Searching crystals of two elements for a wanted band gap

Suppose we want a crystal with a band gap of 2.737 eV, give or take 0.200 eV, among 13 crystals of two elements. We calculate the band gap of the candidates one by one with BLYP, using SIESTA. For each candidate, the mean nearest-neighbour distance is known from previous calculations. These values are collected here.

```
candidate	mean nearest-neighbour distance (Å)
InN (zinc blende)	2.230
La3Ni2 (R-3)	2.846
MoP (WC type)	2.507
Ta2O5 (Pbam)	1.882
SnO2 (P4_2/nmc)	2.103
WO3 (P4/nmm)	1.852
ZnCu (Pmma)	2.593
Si3N4 (I-43d)	1.775
La3Co2 (R-3)	2.751
CdF2 (fluorite)	2.404
CdSe (zinc blende)	2.712
MoC (WC type)	2.230
HfO2 (Pca2_1)	2.081
```

Among crystals of two elements, earlier results show that the band gap is mostly smaller when the mean nearest-neighbour distance is larger. This guided which candidate we tried. The first candidate is CdSe, and its band gap comes out as 0.415 eV. We need to bring the value up, so the next crystal should have a smaller mean nearest-neighbour distance. We pick InN (2.230 Å) and get 0.000 eV. The result for InN does not fit the rule of thumb, since it lies further from the target than before. More than the mean nearest-neighbour distance must play a part, so we keep searching. We need to bring the value up, so the next crystal should have a smaller mean nearest-neighbour distance. We pick Si3N4 (1.775 Å) and get 4.051 eV. If the result changes linearly with the mean nearest-neighbour distance through the last two points, the target lies at about 1.923 Å. We therefore take Ta2O5, whose mean nearest-neighbour distance of 1.882 Å is the closest left, and get 2.807 eV. This crystal is therefore the one we set out to find, with 2.737 eV as the target, and no further candidates needed checking.